The question here is at which biaxial strain in the (0001) plane the density of MgSO (R3m) reaches 2.75 g/cm³, within 0.01 g/cm³. We answer it with PBEsol calculations in VASP 6.6.1. The available settings are limited to -0.8, 0, +0.8 and +1.6 %.

We start at 0 % and get 2.79 g/cm³.

Our current value is too high, and stretching a crystal usually lowers its density. The search therefore moves to +0.8 %, which gives 2.75 g/cm³. This is close enough to the target, and no further runs are needed.